Calculations with CHGNet 0.3.0 in the chgnet package are carried out at several settings of strain along [100] under uniaxial stress in order to determine where the volume per atom of HfO2 (P4_2/mnm) reaches 12.629 Å³, within 0.005 Å³. The set of admissible settings is restricted to -3, -2, -1 and 0 %.

A first calculation is carried out at -2 %. It gives 12.657 Å³.

With the value too high, the relation that stretching a crystal usually gives it more volume determines the side on which to continue. The run at -3 % returns 12.626 Å³.

This is sufficiently close to 12.629 Å³, and the search concludes at this point.

Interpolation between the calculated points places the exact value of 12.629 Å³ at approximately -2.90 %.